# Dependence of the maximum zone-centre vibration frequency of Ge (diamond) on the share of Ge replaced by C

The question here is which share of Ge replaced by C gives Ge (diamond) a maximum zone-centre vibration frequency of 629.8 cm⁻¹, within 50.0 cm⁻¹. It is answered by a series of PBEsol calculations in VASP. Calculations are available only at the settings 0, 37.5, 50, 87.5 and 100 %.

A first calculation at 100 % gives a value of 1306.3 cm⁻¹. First run: extreme setting, value too high. Only the settings on one side remain, so 50 % comes next. Result: 747.0 cm⁻¹. A linear estimate from the last two results places the target near 40 %. The closest setting that can be used is 37.5 %, and it yields 602.3 cm⁻¹. Since this value is within the tolerance of the target value, no further runs are needed.